We determine the biaxial strain in the (001) plane for which the mean nearest-neighbour distance of HfTiO4 (P2_1) comes to 1.9910 Å, within 0.0010 Å, by a sequence of calculations with PBEsol in VASP. At settings other than -1.6, -0.8, 0, +0.8 and +1.6 %, no runs could be done.

Starting at 0 %, one obtains 1.9847 Å. It is known that stretching a crystal usually moves its atoms apart. With the current value too low, the search therefore moves to +0.8 %, where the result is 1.9912 Å. The deviation from the target is now within the tolerance, and the search is concluded. By interpolation between the runs, the setting that gives exactly 1.9910 Å is about +0.775 %.